One of 11 crystals that contain manganese is wanted with a volume per atom of 17.6 Å³, within 0.3 Å³. Candidates are calculated one at a time with PBEsol, using the unnamed plane-wave code. The mean atomic mass of all candidates is already available and is shown below.

```
candidate,structure,mean atomic mass (u)
MnPtTeSe,Pma2,114
Li2MnO2,Immm,20
MnAl3Ni4,Im-3m,46
YTa3Mn3Ge6,P6mm,95
HfMnCo,Imma,97
Mn2CoIrGe2,P-6m2,84
MnPtSe2,Pmma,102
CaMnF6,Fm-3m,26
MnCoSb6,C2/m,106
Mn3Co2NiPb6,Cmmm,132
Ca2TiMnO6,P4/mmm,28
```

Past results for crystals that contain manganese suggest that a higher mean atomic mass mostly comes with a larger volume per atom. The search leans on that tendency when picking candidates.

The search starts with MnPtTeSe, which gives 19.2 Å³. Being too high, the result points towards a lower mean atomic mass, so HfMnCo is tried next. Its mean atomic mass is 97 u, and it yields 13.3 Å³. A straight line through the last two results puts the target at a mean atomic mass of about 109 u. Of the crystals left, MnCoSb6 comes closest with 106 u, and it gives 23.5 Å³. On a linear estimate from the last two results, the target lies at a mean atomic mass near 101 u. MnPtSe2, with 102 u, is the closest of the remaining crystals and gives 17.6 Å³. That is within the tolerance, so this crystal is the one the search was looking for, found after four runs.